At which biaxial strain in the (0001) plane does the density of WC (WC type) come to 16.62 g/cm³, within 0.06 g/cm³? This is found out here by a series of calculations with PBE, carried out in GPAW 26.7.0. For this question, the settings at which runs can be carried out are -4.5, -3, -1.5 and 0 %, and no others.

The first run is made at -3 %, and a value of 16.23 g/cm³ is obtained.

The result obtained so far is too low. This can be corrected by using the fact that stretching a crystal usually lowers its density. On that basis -4.5 % is chosen, giving 16.64 g/cm³.

The target is therefore met within the tolerance, and the search ends here after two runs.